**Search among crystals that contain magnesium for a target Young's modulus**

Objective: identify which of 14 crystals that contain magnesium has a Young's modulus of 197 GPa, within 8 GPa. The Young's modulus is calculated for one candidate at a time with MACE-MPA-0+D3(BJ) in MACE 0.3.16.

Earlier calculations give the following values of formation energy for the candidates.

| candidate | formation energy (eV/atom) |
|---|---|
| Mg3Zn4O7 (Imm2) | -2.1133 |
| Mg4ZrSnO8 (P2/m) | -2.7950 |
| MgZnCl4 (C2/m) | -1.6871 |
| MgZnSnO4 (Pmc2_1) | -2.0781 |
| Mg2SiGeO6 (R3) | -2.6804 |
| MgGeN2 (R3m) | -0.5450 |
| MgZnCl4 (P2/m) | -1.6833 |
| Mg2ZnCdO4 (R3m) | -2.1268 |
| MgGeN2 (P3m1) | -0.5510 |
| Mg2Zn4Se5S (P3m1) | -0.8825 |
| Mg3Cd3Se5S (P3m1) | -0.9348 |
| Mg2TiGeO6 (R3) | -2.7582 |
| MgPbO2 (P4mm) | -1.8096 |
| MgZnHgTe3 (Cm) | -0.4142 |

In earlier results for crystals that contain magnesium, crystals with a higher formation energy mostly had a lower Young's modulus, and this is used to direct the search. Candidate 1: MgZnCl4 (P2/m). Calculated Young's modulus: 29 GPa. To raise the result, Mg4ZrSnO8 is chosen, whose formation energy is lower (-2.7950 eV/atom). Its value is 201 GPa. The value lies within the tolerance around the target of 197 GPa, so this crystal is the one sought.